### Finding the biaxial strain in the (001) plane that gives LiInO2 (I4_1/amd) a target volume per atom

Goal: the biaxial strain in the (001) plane at which LiInO2 (I4_1/amd) has a volume per atom of 11.314 Å³, within 0.009 Å³. Calculations with PBE+D3 in SIESTA 5.4.2. Choice of setting is restricted to -1, 0, +1 and +2 %.

Start at 0 %, giving 11.165 Å³. So far the value is too low. It is known that stretching a crystal usually gives it more volume, so the next run uses +2 % and gives 11.310 Å³. This is within tolerance, and the search ends after two runs.